Among 13 films with (100) faces, the aim is an electron affinity of 3.04 eV within 0.10 eV. Candidates are calculated one after another with PBEsol in GPAW 26.7.0. The table below lists the band gap of each candidate, taken from earlier calculations.

```
candidate       crystal structure                    film  band gap (eV)
ZrHfO4(100)                  Pmmn                   5.4 Å           2.52
MgTe3(100)                P-42_1m                   3.9 Å           0.91
GaIn2Sb3(100)               I-4m2                   9.0 Å           0.49
GaAlSb2(100)                P-4m2                  10.9 Å           0.47
Ga5SbAs4(100)                Imm2                   4.1 Å           1.37
Ag2Se(100)                   Cmcm                   4.6 Å           1.79
MgCuO2(100)                Pmn2_1                   6.6 Å           0.45
TaBiTe4(100)               Pmn2_1                   5.8 Å           0.32
ZnO(100)                 P4_2/mnm                  11.1 Å           0.96
MgHg2Te2S(100)               Imm2                   8.9 Å           0.65
Cd5SeS4(100)                 Imm2                   8.3 Å           1.58
SnO2(100)                       –  11 Å, O at the surface           0.81
HfGeO4(100)                  Cmmm                   9.7 Å           0.64
```

Guiding the choice is a trend seen in earlier results for films with (100) faces: a larger band gap mostly goes with a smaller electron affinity. The search begins with HfGeO4(100), which gives 7.10 eV. With the value above the target, ZrHfO4(100) is tried next for its larger band gap of 2.52 eV. The result is 2.17 eV. A straight line through the last two results puts the target at a band gap of about 2.19 eV. Of the candidates left, Ag2Se(100) comes nearest (1.79 eV), and it gives 3.73 eV. For a target of 3.04 eV, the expected band gap range is 1.79 eV to 2.52 eV, given the results so far and the rule that steered the search. Among the candidates not yet tried, none lies in it. The closest computed value is 3.73 eV, belonging to Ag2Se(100).